At what pressure does the lattice parameter c of SnPbTeS (R3m) come to 21.0768 Å, within 0.0400 Å? To answer this, we carried out rev-vdW-DF2 calculations with VASP 6.6.1. The setting can take only the values 0, 1.5, 3, 4.5 and 6 GPa, and no other values were available for the calculations.

Starting at 0 GPa, we obtain 21.3087 Å. Our value is too high. We know that pressure usually shortens the lattice parameters, so the next setting to try is 3 GPa, and it yields 20.8710 Å. Fitting a straight line to the last two points gives an estimate of about 1.6 GPa. The next run is at the nearest available setting, 1.5 GPa, and gives 21.0744 Å. This value is close enough to the target of 21.0768 Å, and no further runs are needed.